## Tuning the maximum zone-centre phonon frequency without LO shift of TeO3 (R-3c) by strain along [0001] under uniaxial stress

The question is which strain along [0001] under uniaxial stress brings the maximum zone-centre phonon frequency without LO shift of TeO3 (R-3c) to 800.55 cm⁻¹, within 2.00 cm⁻¹. It is answered with PBEsol in VASP 6.6.1. The data set covers -1.5, 0, +1.5 and +3 % and no other settings.

Run 1 is at 0 %. The result is 797.36 cm⁻¹.

This is too low. One run does not show which way to go, so a second run is made at +3 %. It gives 778.89 cm⁻¹.

The last step went the wrong way. The next run is at -1.5 %, on the other side. It gives 804.94 cm⁻¹.

There is no setting within the tolerance. The target, 800.55 cm⁻¹, lies between the results for -1.5 % and 0 %. No other setting falls between these two. Of the two, 0 % is closer, with 797.36 cm⁻¹. A linear estimate for the target is about -0.6 %.